This section finds, by CHGNet 0.3.0 calculations in the chgnet package, the pressure at which the lattice parameter a of CoNi4Cu2Pt (P3m1) comes within 0.0010 Å of 2.5809 Å. Calculations are available only at 0, 2.5, 5 and 7.5 GPa.

The search begins at 0 GPa with a result of 2.5915 Å.

The result is too high. The next setting, 2.5 GPa, was taken on the side indicated by the fact that pressure usually shortens the lattice parameters. It gave 2.5803 Å. This is within the tolerance of the target, and the search ends.